There are 13 crystals of space group P3m1 to choose from. We want one with an elastic constant C44 of 57 GPa, give or take 1 GPa. We calculate one candidate at a time with EAM in LAMMPS. For each candidate, the volume per atom is already known from earlier calculations. The table shows these values.

| candidate | volume per atom (Å³) |
|---|---|
| Co3Ni2Pd | 11.8 |
| Fe2CoNi | 11.3 |
| NiPdPt | 13.6 |
| Co6Ni5Cu | 11.1 |
| Al7Co2Ni2Cu4 | 15.1 |
| Fe2Co2NiPd | 12.0 |
| Fe2Co5Pt3 | 12.5 |
| NiCuPt | 12.2 |
| AlCu7Ag8 | 15.1 |
| Co3CuAg2 | 13.5 |
| CoNi4Cu2Pt | 11.6 |
| TiCuAg2 | 16.3 |
| CoCu5Ag2 | 13.4 |

The choice was guided by earlier results for crystals of space group P3m1. In that group, those with a larger volume per atom mostly have a lower elastic constant C44.

Our first candidate is CoNi4Cu2Pt, with a calculated elastic constant C44 of 48 GPa. The value is too low, so the next crystal needs a smaller volume per atom. We try Co6Ni5Cu (11.1 Å³) and get 58 GPa. This is within the tolerance of the target. So this is the crystal we were looking for.